Searching over the number of layers for a target band gap in In2SeS (R3m)

We look for the number of layers that brings the band gap of In2SeS (R3m) to 0.9 eV, with a tolerance of 0.1 eV, using LDA calculations in GPAW 26.7.0. Each crystal structure was first relaxed with PBE+D3(BJ), and the calculations were then performed on the relaxed structures. The set of available settings is limited to 1, 2, 3 and 4 layers.

A first run at 1 layer yields 1.5 eV. At the extreme setting the value is too high. With no setting further out to try, the search has to continue on the opposite side, and 2 layers is the next candidate. Its result is 1.0 eV. That is within the tolerance, so the search finishes after two runs.